### Selection of a crystal by band gap from crystals that contain tellurium

Among 10 crystals that contain tellurium, one with a band gap of 1.430 eV, within 0.060 eV, was sought. Candidates were calculated one after another with r2SCAN in VASP.

Known values of the mean atomic mass for the candidates were as follows.

```json
[
  {"candidate": "HgSn2Pb3Te6", "structure": "C2/m", "mean atomic mass (u)": 152.10},
  {"candidate": "AlCuTe2", "structure": "Ama2", "mean atomic mass (u)": 86.43},
  {"candidate": "SnPb2Te2Se", "structure": "Imm2", "mean atomic mass (u)": 144.55},
  {"candidate": "SrHfSb2Te2", "structure": "P4mm", "mean atomic mass (u)": 127.47},
  {"candidate": "ZnPb2Te2Se", "structure": "I4/mmm", "mean atomic mass (u)": 135.66},
  {"candidate": "TaTe4", "structure": "P4/mcc", "mean atomic mass (u)": 138.27},
  {"candidate": "In4Te5O", "structure": "Cm", "mean atomic mass (u)": 111.33},
  {"candidate": "Cd6TeS5", "structure": "Cm", "mean atomic mass (u)": 80.20},
  {"candidate": "Na3TeF", "structure": "Pm-3m", "mean atomic mass (u)": 43.11},
  {"candidate": "Hg2TeS", "structure": "I-42d", "mean atomic mass (u)": 140.21}
]
```

Earlier results for crystals that contain tellurium showed that those with a higher mean atomic mass mostly had a smaller band gap. This trend guided the choice of candidates.

1. The first calculation, for SrHfSb2Te2, returned 0.000 eV.
2. Since the value fell short of the target, Cd6TeS5 (Cm) was chosen for its lower mean atomic mass of 80.20 u. Its result was 0.896 eV.
3. A straight line through the last two results put the target at a mean atomic mass of about 52.03 u. Of the remaining candidates, Na3TeF came nearest (43.11 u) and gave 3.087 eV.

The search, aimed at 1.430 eV, stopped with no candidate left to try in the indicated range. The data collected and the rule guiding the search put the mean atomic mass of the wanted crystal between 43.11 u and 80.20 u. The closest value obtained was 0.896 eV, for Cd6TeS5 (Cm).